## Search for a target density among crystals of space group Cm

Among 13 crystals of space group Cm, a crystal is sought whose density equals 5.04 g/cm³, within 0.08 g/cm³. Each candidate is calculated in turn with PBE in VASP.

Listed below is the mean atomic mass of each candidate, known before the search.

| candidate | mean atomic mass (u) |
|---|---|
| In3SbAs2 | 102.7 |
| Sn4TeSeS6 | 72.8 |
| HfGeSn2Sb4 | 121.9 |
| Si7Ge3Sn3C | 55.9 |
| Cd6TeSe3S2 | 91.9 |
| Ag2Sb2Te3S3 | 93.8 |
| BaCaBi2Sb2 | 139.8 |
| ZnCdSn3Se5 | 92.9 |
| In3Sb3As2P4 | 82.0 |
| Mg3In2SiO8 | 32.8 |
| LaNb2AlO8 | 40.0 |
| Al2Ga3InAs4N2 | 58.8 |
| MgPb4Se2S3 | 110.7 |

Guided by earlier results for crystals of space group Cm, in which a higher mean atomic mass mostly came with a higher density, the search picks its candidates accordingly. The first candidate is HfGeSn2Sb4, with a calculated density of 5.51 g/cm³. This is too high, so a crystal with a lower mean atomic mass comes next: In3SbAs2, whose mean atomic mass is 102.7 u. It gives 5.35 g/cm³. A straight line through the last two results places the target at a mean atomic mass of about 65.5 u. Of the remaining candidates, Al2Ga3InAs4N2 comes closest (58.8 u), and it gives 5.01 g/cm³. With a result of 5.01 g/cm³, Al2Ga3InAs4N2 meets the target of 5.04 g/cm³, and the search ends after three runs.